The task is to find, among 15 films that contain chromium, a crystal whose surface energy is 1.20 J/m² within 0.10 J/m². Each candidate is calculated in turn with PBEsol, using GPAW.

Previous calculations supply the mean nearest-neighbour distance for all candidates. They are collected in the following table.

| candidate | crystal structure | film | mean nearest-neighbour distance (Å) |
|---|---|---|---|
| CrSn2(0001) | P6_222 | 9.9 Å | 2.78 |
| NaCrS2(11-20) | P-3m1 | 5.3 Å | 2.36 |
| CrFeTe2(10-10) | P-3m1 | 6.9 Å | 2.58 |
| TiCrSe2(11-20) | P-3m1 | 5.4 Å | 2.48 |
| NaCrSe2(11-20) | R-3m | 5.6 Å | 2.56 |
| NbCrN(100) | P4/nmm | 6.0 Å | 1.99 |
| CrSi2(0001) | P6_222 | 4.2 Å | 2.43 |
| CrCdTe2(010) | R3m | 8.9 Å | 2.68 |
| CrFeTeSe(11-20) | P3m1 | 7.7 Å | 2.43 |
| VCr2O6(001) | P4_2/mnm | 17.1 Å | 1.84 |
| HfTaCrN3(010) | Imm2 | 6.5 Å | 2.09 |
| HfTiCrN3(010) | Imm2 | 8.6 Å | 2.07 |
| Cr2AlB2(100) | Cmmm | 8.7 Å | 2.00 |
| Cr3Se4(001) | C2/m | 16.8 Å | 2.46 |
| CrCuS2(11-20) | R3m | 5.2 Å | 2.24 |

The choice of candidate rests on a trend from earlier results for films that contain chromium. Those with a larger mean nearest-neighbour distance mostly show a lower surface energy.

The calculation for CrSi2(0001), the first candidate, gives 2.15 J/m². Above the target: the next choice is CrCdTe2(010), with a larger mean nearest-neighbour distance of 2.68 Å, giving 0.22 J/m². From a straight line through the two latest results, the target lies at a mean nearest-neighbour distance of roughly 2.55 Å. We take NaCrSe2(11-20), with 2.56 Å, and obtain 0.77 J/m². The linear estimate from the last two results places the target near a mean nearest-neighbour distance of 2.47 Å. The closest candidate left is TiCrSe2(11-20) (2.48 Å), which yields 0.86 J/m². The value falls short of the target. A crystal with a smaller mean nearest-neighbour distance is next, Cr3Se4(001) with 2.46 Å, and it gives 1.23 J/m². The match is within the tolerance, so the search over crystals is complete.